# Lattice parameter c of Y2Al3BN6 (Cm) as a function of pressure

For Y2Al3BN6 (Cm), the pressure is sought at which the lattice parameter c equals 7.48 Å to within 0.01 Å. Each run uses PET-OMat-S+D3(BJ) in UPET 0.3.1. Calculations are available only at 0, 1.5, 3, 4.5 and 6 GPa.

A first calculation at 1.5 GPa gives 7.55 Å. The value so far is too high. Since pressure usually shortens the lattice parameters, the next setting is 3 GPa, which gives 7.51 Å. From a linear estimate through the last two points, the target lies at about 4.1 GPa. The run at the nearest available setting, 4.5 GPa, gives 7.48 Å. This meets the target of 7.48 Å within the tolerance, and no further runs are needed.